# Finding the share of Co replaced by In at which LiCoO2 (R-3m) reaches a given volume per atom

At which share of Co replaced by In does the volume per atom of LiCoO2 (R-3m) come to 10.841 Å³, to within 0.100 Å³? We answer this question with PBEsol calculations in VASP 6.6.1. Only the settings 0, 33.3, 66.7 and 100 % may be used for runs. Intermediate values are not accessible.

The calculation at 66.7 %, our starting point, gives 9.979 Å³. This is too low. With a single run the direction is not yet known, so a second run is made at 33.3 %. It gives 8.914 Å³. From a linear estimate based on the last two runs, the target should be reached at about 94 %. The run at 100 %, the nearest possible setting, gives 10.883 Å³. This agrees with the target within the tolerance, and the search concludes.